## Searching crystals of space group P-43m for a desired band gap

We searched 13 crystals of space group P-43m for a band gap of 0.881 eV (within 0.200 eV). The band gap of each candidate was computed in turn with HSE06 in VASP 6.6.1. The crystal structures had been relaxed with r2SCAN before these calculations.

For guidance we list the known mean atomic mass of each candidate:

```json
[
  {"candidate": "Ga3InAs4", "mean atomic mass (u)": 77.96},
  {"candidate": "ZrHf3O8", "mean atomic mass (u)": 62.89},
  {"candidate": "In4Sb3P", "mean atomic mass (u)": 106.94},
  {"candidate": "Zn3HgTe4", "mean atomic mass (u)": 113.39},
  {"candidate": "Hf3TiO8", "mean atomic mass (u)": 59.28},
  {"candidate": "GaAl3As4", "mean atomic mass (u)": 56.29},
  {"candidate": "SnC7", "mean atomic mass (u)": 25.35},
  {"candidate": "CdHg3Te4", "mean atomic mass (u)": 153.07},
  {"candidate": "Mg3BeTe4", "mean atomic mass (u)": 74.04},
  {"candidate": "In4Bi3As", "mean atomic mass (u)": 145.14},
  {"candidate": "SiGe7", "mean atomic mass (u)": 67.06},
  {"candidate": "Ga3InSb4", "mean atomic mass (u)": 101.38},
  {"candidate": "In4Bi3Sb", "mean atomic mass (u)": 151.00}
]
```

We are guided by earlier results for crystals of space group P-43m, in which a higher mean atomic mass mostly came with a smaller band gap.

First in line is Ga3InSb4. Its band gap is 0.546 eV.

The result falls short of the target, which points to a lower mean atomic mass. We therefore take Ga3InAs4 (77.96 u) and obtain 1.011 eV.

This meets the target of 0.881 eV within the tolerance, so the search ends with this crystal.